We looked for the biaxial strain in the (001) plane at which the volume per atom of Mg2ZnCdS4 (I-42m) comes to 22.889 Å³, give or take 0.040 Å³. All runs were done with PBE in Quantum ESPRESSO. Runs exist for -2.4, -1.2, 0, +1.2 and +2.4 % and for no other settings.

The search begins at +2.4 %, with a result of 23.278 Å³. The value so far is too high. Since stretching a crystal usually gives it more volume, the next setting to try is 0 %, which gives 23.003 Å³. Going by a straight line through the last two runs, the target should be at about −1.0 %. Running at the nearest setting, −1.2 %, gives 22.825 Å³. The results for −1.2 % and 0 % bracket the target of 22.889 Å³, and there is no setting between them. Neither is within the tolerance, so the search stops without a match. The nearest result is 22.825 Å³, from −1.2 %. Connecting the two results by a straight line, the target is met at about −0.8 %.